Among 9 crystals that contain hafnium, a crystal with an elastic constant C33 of 262.32 GPa within 10.00 GPa is sought. The elastic constant C33 is obtained for one candidate after another from PET-OMAD-S calculations in UPET 0.3.1.

The following table summarises the formation energy of the candidates, taken from earlier calculations.

| candidate | structure | formation energy (eV/atom) |
|---|---|---|
| Zr2Hf2Ti3N7 | R3m | −1.93 |
| Zr3Hf2NbN6 | P3m1 | −1.83 |
| Hf2TiC2N | P-3m1 | −1.34 |
| HfCu4S4 | I-42m | −0.63 |
| HfTi4CN4 | R3m | −1.76 |
| ScHfRu2 | P4/mmm | −0.69 |
| Hf3VC2N2 | P3m1 | −0.80 |
| ZrHf2N4 | R3m | −1.75 |
| CaHf2W2S6 | P4/mmm | −0.99 |

Earlier results for crystals that contain hafnium show that those with a higher formation energy mostly have a lower elastic constant C33. This guides the choice of the next candidate. The first candidate is Hf3VC2N2, whose elastic constant C33 comes out as 638.75 GPa. The result lies above the target, so HfCu4S4 is taken next because of its higher formation energy of −0.63 eV/atom. It gives 115.55 GPa. A straight line through the last two results puts the target at a formation energy of about −0.68 eV/atom. Of the remaining candidates, ScHfRu2 comes nearest (−0.69 eV/atom), and it gives 307.54 GPa. Outcome: the target of 262.32 GPa was not reached. Taken together with the guiding rule, the results so far place the wanted formation energy between −0.69 eV/atom and −0.63 eV/atom. No candidate not yet tried has a value in that interval, and the search has accordingly been stopped. The closest value obtained was 307.54 GPa, for ScHfRu2.